### Finding the strain along [010] under uniaxial stress at which CrMoB8 (C2/m) reaches a given volume per atom

In this exercise we look for the strain along [010] under uniaxial stress at which CrMoB8 (C2/m) has a volume per atom of 8.016 Å³, within 0.009 Å³. The calculations are done with PET-OMat-S in UPET. Runs are available only at -1.6, -0.8, 0, +0.8 and +1.6 %, and no intermediate settings may be used.

At -1.6 %, the starting point, the result is 7.926 Å³. So far the value is too low. Since stretching a crystal usually gives it more volume, the next setting should lie on the side that corrects this, and we therefore try -0.8 %, which gives 7.972 Å³.

From a linear estimate through the last two runs, the target should lie near -0.03 %. The closest setting on offer is 0 %, which gives 8.021 Å³. This falls within the tolerance, and with it the search ends after three runs in all.

The table below lists all the runs described above, in the order in which they were made.

| strain (%) | volume per atom (Å³) |
|---|---|
| -1.6 | 7.926 |
| -0.8 | 7.972 |
| 0 | 8.021 |